## Search over strain along [100] under uniaxial stress for a specified volume per atom of HfTiSi4 (Amm2)

For HfTiSi4 (Amm2), the strain along [100] under uniaxial stress is sought at which the volume per atom equals 15.35 Å³ to within 0.01 Å³. The volume per atom is calculated with MACE-MPA-0 using MACE. The accessible settings are limited to -1, 0, +1 and +2 %, and the answer is therefore confined to these values.

Starting at 0 %, the calculation yielded 15.23 Å³. It is known that stretching a crystal usually gives it more volume. As the present value is too low, the search moved to +2 %, which gave 15.35 Å³. This result falls within the accepted tolerance around the target of 15.35 Å³. No further setting was tested.